For GaP (zinc blende), the biaxial strain in the (001) plane is varied until the mean nearest-neighbour distance reaches 2.374 Å within 0.001 Å. Each run is a PET-OMAD-S calculation in UPET. At present, the runs are limited to 0, +1.2, +2.4 and +3.6 %.

At 0 %, the starting run gives 2.355 Å. So far the result is too low, and stretching a crystal usually moves its atoms apart. This points to +1.2 % as the next setting. It gives 2.364 Å. The last two runs, joined by a straight line, point to about +2.5 %. The nearest setting available is +2.4 %, and it gives 2.374 Å. This is within the tolerance, so the search ends here.